### Finding the share of Ni replaced by Pd that gives Ni2SiGe (Pmc2_1) a chosen density

The task is to find the share of Ni replaced by Pd at which Ni2SiGe (Pmc2_1) has a density of 7.970 g/cm³, to within 0.070 g/cm³. The calculations use PBEsol in VASP. Only the following settings are available for runs: 0, 25, 50, 75 and 100 %.

At 25 %, the starting point, the result is 7.621 g/cm³. The first value lies below the target. To learn which way to move, we add a run at 50 %, giving 7.932 g/cm³. The value falls within the tolerance, so no further runs are needed. In all, the search took two runs.